A screen of crystals of space group Fm-3m by entropy at 298 K

Here the question is which of 16 crystals of space group Fm-3m gives an entropy at 298 K of 37 J/(K·mol of atoms). A deviation of 2 J/(K·mol of atoms) is allowed. The entropy at 298 K is calculated candidate by candidate, using PBEsol in Quantum ESPRESSO 7.5.

The volume per atom of every candidate is known from earlier calculations. Here they are.

| candidate | volume per atom (Å³) |
|---|---|
| Ba3Sr | 56.282 |
| Sr6SnPbO2 | 26.581 |
| VMo3 | 14.659 |
| Cu6AuPt | 12.486 |
| NbMo3 | 15.752 |
| Cs2NaYF6 | 18.257 |
| Mg2FeH6 | 7.080 |
| BaSr3 | 52.917 |
| Mg2RuH6 | 7.902 |
| Ba2RuH6 | 13.952 |
| Ca2RuH6 | 10.033 |
| Ba2MgWO6 | 13.152 |
| Na3Sb | 25.801 |
| Cu6AuPd | 12.452 |
| Sr2RuH6 | 11.810 |
| RbKMg2F6 | 13.050 |

Earlier results cover crystals of space group Fm-3m. In them, the entropy at 298 K is mostly higher where the volume per atom is larger. This helps decide which candidate to try.

The first calculation is for Mg2FeH6. It gives an entropy at 298 K of 10 J/(K·mol of atoms). That is too low. So the next crystal should have a larger volume per atom. The choice is Sr6SnPbO2, with a volume per atom of 26.581 Å³. It gives 40 J/(K·mol of atoms). The last two results define a straight line. That line meets the target at a volume per atom near 24.631 Å³. So Na3Sb is next, at 25.801 Å³. It yields 43 J/(K·mol of atoms). Na3Sb shows the limits of the guide. Its result is further from the target. The volume per atom does not explain everything. The search goes on. Since the value is too high, the next choice is NbMo3, with a smaller volume per atom of 15.752 Å³. The calculation returns 28 J/(K·mol of atoms). A straight line through the last two results puts the target at a volume per atom of about 21.781 Å³. Among the crystals left, Cs2NaYF6 comes nearest, at 18.257 Å³. It gives 36 J/(K·mol of atoms). The result for Cs2NaYF6 is 36 J/(K·mol of atoms). That is within the tolerance. The search ends after five runs.